The question here is at which biaxial strain in its plane the electron affinity of NbReWS6 (single layer) reaches 4.5 eV, within 0.1 eV. We answer it with r2SCAN calculations in VASP 6.6.1. The available settings are limited to 0, +1.2, +2.4 and +3.6 %.

Our first try is at +3.6 %, which gives 5.0 eV.

The value from the first run, made at one end of the range of settings, is too high. The remaining candidates all lie on one side of it. Taking +1.2 % next, we get 4.7 eV.

The last two runs, joined by a straight line, put the target at roughly -0.4 %. At 0 %, the closest setting to that, the result is 4.5 eV.

This lies within the tolerance around the target of 4.5 eV, and the search stops after three runs.